Finding a target formation energy among crystals of space group Immm

Which of 16 crystals of space group Immm has a formation energy of -1.7328 eV/atom, within 0.0900 eV/atom? The formation energy is calculated for one candidate at a time, with PBE in Quantum ESPRESSO.

Values of the mean nearest-neighbour distance from earlier calculations are available for all candidates and are listed below.

| candidate | mean nearest-neighbour distance (Å) |
|---|---|
| Y2InN3 | 2.410 |
| ZrHf4N5 | 2.262 |
| Ta2NbC3 | 2.232 |
| Co3Ni2Si10 | 2.303 |
| Sc3S2N | 2.394 |
| Zr2VCN2 | 2.218 |
| La3Se2S | 2.977 |
| La3Ge2N3O4 | 2.147 |
| Mg2ZnO3 | 2.125 |
| Ba3SrBi2 | 3.614 |
| Ni3Pd2 | 2.501 |
| Ni2Pd | 2.550 |
| Zr3VO8 | 2.014 |
| Pt2Ir | 2.755 |
| Ta2SiGe | 2.601 |
| BiSbTe3 | 3.121 |

Among crystals of space group Immm, a larger mean nearest-neighbour distance has mostly been found together with a higher formation energy in earlier results. The search makes use of this.

For Ni3Pd2, taken first, the result is 0.0377 eV/atom. Too high. We move to a smaller mean nearest-neighbour distance and take Zr3VO8, whose mean nearest-neighbour distance is 2.014 Å. The result is -3.0668 eV/atom. According to a straight line through the last two points, the target lies at a mean nearest-neighbour distance of about 2.223 Å. The remaining candidate closest to this is Zr2VCN2 (2.218 Å), giving -1.1852 eV/atom. A linear estimate from the last two results suggests a mean nearest-neighbour distance of about 2.159 Å. The closest remaining candidate is La3Ge2N3O4, at 2.147 Å, which yields -1.7444 eV/atom. This crystal is therefore the one that was sought, and the search ends here.